# Target density among crystals that contain sulfur

The aim was to find which of 15 crystals that contain sulfur had a density of 5.88 g/cm³, within 0.20 g/cm³. The density was calculated for one candidate at a time with PBE in the unnamed plane-wave code. Each candidate's mean atomic mass, known beforehand, is given in the table below.

```
candidate   structure  mean atomic mass (u)
TlAgS2          P-4m2                    94
BeS              Cmmm                    21
PbS            I4_1md                   120
Sc2GaS         P6/mmm                    48
Li3SiS2          R-3m                    19
Hf3S       Cu3Au type                   142
Cd2S5            Imm2                    55
MoS         NiAs type                    64
PbS2         fluorite                    90
GaBi2Sb3S        P3m1                   126
MgS            P4/nmm                    28
TiS         CsCl type                    40
ZnS              P3m1                    49
Pd2PtS3        P6/mmm                    84
BaZrS3           Pnma                    65
```

Earlier results for crystals that contain sulfur showed that those with a higher mean atomic mass mostly had a higher density. This guided the choice of candidates.

1. The first candidate was GaBi2Sb3S, with a density of 6.89 g/cm³.
2. Too high, so the search moved to a lower mean atomic mass, choosing PbS at 120 u. It gave 7.29 g/cm³.
3. With PbS, the result moved away from the target despite its mean atomic mass. The rule of thumb did not hold here, and the search went on. Being too high, the result pointed to a lower mean atomic mass. TlAgS2 (94 u) was calculated next and gave 5.90 g/cm³.

Its result matched 5.88 g/cm³ within the tolerance, which made it the crystal looked for.